Crystals that contain tellurium: search for a given density

Goal: find among 11 crystals that contain tellurium a crystal whose density is 10.6 g/cm³, within 0.2 g/cm³. Each candidate was calculated separately with PBEsol+D3(BJ) in VASP 6.6.1. The candidates and their already known mean atomic masses were as follows.

| candidate | mean atomic mass (u) |
|---|---|
| TaTe (CsCl type) | 154.3 |
| MoTe2 (P6_3/mmc) | 117.0 |
| CrTe2 (P-3m1) | 102.4 |
| Bi2Te3 (R-3m) | 160.2 |
| InTe (rock salt) | 121.2 |
| Mg3Te (I4/mmm) | 50.1 |
| Mo3Te6H (Cm) | 105.4 |
| HgTe (rock salt) | 164.1 |
| BeTe (zinc blende) | 68.3 |
| NbTe (WC type) | 110.3 |
| SnTe (CsCl type) | 123.2 |

Earlier results for crystals that contain tellurium showed that those with a higher mean atomic mass mostly have a higher density. This guided the choice of candidates. The search began with NbTe. Its density was 9.1 g/cm³. The value was below the target. We moved to a higher mean atomic mass and took SnTe (123.2 u), which gave 7.9 g/cm³. This went the wrong way for SnTe, contrary to the rule of thumb. Clearly the mean atomic mass did not account for everything, and the search continued. Since the result was too low, we chose Bi2Te3, with a higher mean atomic mass (160.2 u). Its result was 8.4 g/cm³. The result fell short of the target, so we went to HgTe, whose mean atomic mass of 164.1 u is higher. It gave 10.5 g/cm³. That matched the target of 10.6 g/cm³, and no further crystals were checked.